Using CP2K with PBE, runs for Ga3B3AsN5 (Cm) at different values of strain along [100] under uniaxial stress are made until the minimum direct gap comes within 0.008 eV of 0.253 eV. Of all possible settings, only 0, +0.8, +1.6 and +2.4 % can be used in a run.

First run at 0 %: 0.417 eV. With the starting run at the edge of the range and its value too high, all remaining candidates lie on one side. Result for +1.6 %: 0.315 eV. From the last two runs, a linear estimate gives roughly +2.57 %. The closest setting that can be run is +2.4 %, and it yields 0.255 eV. That is within tolerance, so the search stops here.

All runs described above are listed below in the order they were made.

| strain (%) | minimum direct gap (eV) |
|---|---|
| 0 | 0.417 |
| 1.6 | 0.315 |
| 2.4 | 0.255 |